The question was at which share of Ba replaced by Na the lattice parameter a of BaSi2 (CdI2 type) would come to 4.0147 Å, with a tolerance of 0.0030 Å. Calculations with r2SCAN in the unnamed plane-wave code were used to answer it. Runs could be carried out only at 0, 5.56, 11.11 and 16.67 %.

At 11.11 %, the first calculation gave 4.0228 Å. Because the value was too high and one run could not tell the direction, the next run was placed at 5.56 %. It gave 4.0400 Å. The last step went the wrong way, so the next run was made on the other side, at 16.67 %. It gave 4.0098 Å. The search ended without a match. Between 11.11 % and 16.67 %, which are neighbours among the available settings, the result crossed 4.0147 Å, yet neither value was close enough. Of the two, 16.67 % was closer with 4.0098 Å. Interpolating linearly gave an estimate of about 14.6 %.